Target: a density of states near the Fermi level of 0.596 states/eV per atom within 0.009 states/eV per atom for PtGeSb2Te5 (P3m1). Variable: biaxial strain in the (0001) plane. Calculations: rev-vdW-DF2, Quantum ESPRESSO 7.5. Restriction: the setting is limited to -1.5, -0.75, 0, +0.75 and +1.5 %.

Run 1 (0 %): 0.636 states/eV per atom. The value is too high. One run does not give the direction, so a second run follows at -1.5 %: 0.565 states/eV per atom.

A straight line through the last two runs reaches the target at about -0.85 %. The nearest available setting is -0.75 %, which gives 0.597 states/eV per atom. The target is 0.596 states/eV per atom, and this result is within the tolerance. Total: three runs.